Looking for the pressure that gives ZrHfTi2Si4 (Pmmm) the wanted volume per atom

We want the volume per atom of ZrHfTi2Si4 (Pmmm) at 14.55 Å³, within 0.06 Å³, and need the pressure that gets us there. Method: PBEsol, program: VASP 6.6.1. The available settings are limited to 0, 3, 6 and 12 GPa, and the answer must be sought among these.

Starting point 6 GPa, result 15.05 Å³. With the value too high and knowing that pressure lowers the volume per atom, we step over to 12 GPa. That run gives 14.51 Å³. Close enough to 14.55 Å³, so we're done.